Determination of the share of As replaced by Sn required for a target lattice parameter a in As2S3 (C2/m)

The share of As replaced by Sn at which the lattice parameter a of As2S3 (C2/m) reaches 13.3080 Å, within 0.0100 Å, was determined from r2SCAN+D3(BJ) calculations performed with the unnamed code. The available settings are restricted to 0, 8.33, 12.5 and 25 %.

The search was started at 25 %, where 13.1476 Å was found. The first run was performed at an end of the range of settings and fell short of the target. The remaining candidates therefore lay on one side only, and the calculation was repeated with 12.5 %, giving 13.1849 Å. A further step in the same direction was taken to 8.33 %, because the previous one had fallen short. This gave 13.2813 Å. The direction of the last step was correct, but a larger change was needed. At 0 %, a value of 13.3503 Å was found. The target of 13.3080 Å falls between the results obtained with 0 % and 8.33 %, which are neighbouring settings, yet neither result lies within the tolerance. The nearer value, 13.2813 Å, corresponds to 8.33 %. An estimate of approximately 5.1 % is obtained by linear interpolation.